We search for the biaxial strain in the (001) plane that brings the volume per atom of Al2Ga2As3P (P-4m2) to 22.50 Å³, with a tolerance of 0.02 Å³. Each run uses GFN1-xTB in tblite. Only the settings -1, -0.5, 0, +0.5 and +1 % are available for runs.

The search begins at 0 %, with a result of 22.60 Å³.

The value so far is too high. Since stretching a crystal usually gives it more volume, the next run uses −1 %. It gives 22.38 Å³.

A straight line through the last two points hits the target at about −0.45 %. At −0.5 %, the closest available, we obtain 22.49 Å³.

The result lies within the tolerance, and the target of 22.50 Å³ is met after three runs.